# Search among crystals of space group P4/mmm for a given formation energy

Among 12 crystals of space group P4/mmm, one is sought whose formation energy lies within 0.09 eV/atom of -0.64 eV/atom. Each candidate is calculated in turn with LDA in GPAW 26.7.0. The mean nearest-neighbour distance of each candidate is known from earlier calculations and is listed below.

\begin{tabular}{lr}
\hline
candidate & mean nearest-neighbour distance (Å) \\
\hline
Al2CuRu & 2.54 \\
SnPbTeS & 3.02 \\
TiVPb2O6 & 2.07 \\
ZrHfPb2O6 & 2.21 \\
Al4Ni2AgIr & 2.54 \\
Ta3Nb & 2.81 \\
InCuTe2 & 2.85 \\
Al2CuPt & 2.60 \\
Pb4Se3S & 2.97 \\
AlCuRh2 & 2.54 \\
Mg2PbAsBr3 & 2.82 \\
CoRuSi2 & 2.42 \\
\hline
\end{tabular}

Earlier work on crystals of space group P4/mmm shows that a larger mean nearest-neighbour distance is mostly found together with a higher formation energy, and this is used to direct the search. The first candidate is Al4Ni2AgIr, and its formation energy comes out at -0.54 eV/atom. The result exceeds the target. The next candidate therefore has a smaller mean nearest-neighbour distance: CoRuSi2 (2.42 Å), which gives -0.58 eV/atom. This crystal meets the target of -0.64 eV/atom, which concludes the search after two runs.